The aim is to determine the pressure at which the lattice parameter c of Pt3TeSe4S (Cm) reaches 8.165 Å to within 0.010 Å. The question is addressed through calculations with r2SCAN+D3(BJ) in GPAW. Runs were possible at 0, 1, 2 and 3 GPa only, and the discussion below is confined to these settings.

The search begins at 2 GPa, where the result is 8.220 Å. At 3 GPa, the calculation gives 8.165 Å. This setting was selected because the preceding value was too high and because pressure usually shortens the lattice parameters. As this value is within the tolerance of the target, the search is concluded, having required two runs in total.